We ask at which biaxial strain in the (001) plane the strain normal to the plane of VC (rock salt) reaches −0.44 %, within 0.06 %, and answer this with PBEsol calculations in GPAW. It should be kept in mind that the calculations were restricted to -1.6, -0.8, +0.8 and +1.6 %.

Starting at −0.8 %, the result is 0.32 %. The current value is too high, and the physics offers a clear guide here: a crystal that is stretched in a plane usually gets thinner across it. Following this, the search turns to +0.8 %, where the value is −0.31 %. The change was in the right direction but too small, so we go on to +1.6 % and obtain −0.61 %. No available setting meets the target of −0.44 % within the tolerance. The results for the neighbouring settings +0.8 % and +1.6 % bracket it, but both miss. Of the two, +0.8 % comes closest, giving −0.31 %, and linear interpolation places the target at roughly +1.15 %.